Our aim was to identify, among 10 crystals of space group I-4m2, a crystal with a minimum direct gap of 4.393 eV to within 0.060 eV. Each candidate's minimum direct gap was calculated in turn with PBE0@PBE in GPAW 26.7.0. All calculations start from structures that had previously been relaxed with PBEsol.

We started from the known mean atomic mass of all candidates, given in the table below.

| candidate | mean atomic mass (u) |
|---|---|
| Zn2CdS3 | 56.56 |
| Mg3Se2S | 43.82 |
| Al3Sb2P | 59.24 |
| Al2GaSbAs2 | 65.88 |
| ZnCd2Te3 | 112.17 |
| ZnCd2S3 | 64.40 |
| Ga3SbP2 | 65.48 |
| Cd3Se2S | 87.87 |
| ZnCd2Se3 | 87.85 |
| Zn3SeS2 | 56.54 |

For crystals of space group I-4m2, previous results indicate that the minimum direct gap tends to be smaller where the mean atomic mass is higher, and the choice of the next candidate followed this trend.

The search opened with ZnCd2S3, which gave 3.036 eV. This is too low, so we turned next to a crystal with a lower mean atomic mass, namely Zn3SeS2, whose mean atomic mass is 56.54 u. It gave 3.662 eV. A linear estimate from the latest two points places the target at a mean atomic mass of about 47.36 u, and Mg3Se2S, whose mean atomic mass of 43.82 u is closest among those left, gave 4.433 eV. The search therefore stopped with this crystal as the one being looked for.